Zn13Fe (C2/m): setting the density by biaxial strain in the (001) plane

Target: a density of 7.534 g/cm³ ± 0.010 g/cm³ for Zn13Fe (C2/m), by adjusting the biaxial strain in the (001) plane. Calculations: MACE-MPA-0, MACE. The calculations can be run at -2, -1, 0, +1 and +2 % and at no other settings.

A first run at 0 % yields 7.402 g/cm³.

The current result is too low, and stretching a crystal usually lowers its density. The search therefore moves to -2 % and obtains 7.533 g/cm³.

That is close enough to the target of 7.534 g/cm³, and no further runs are needed.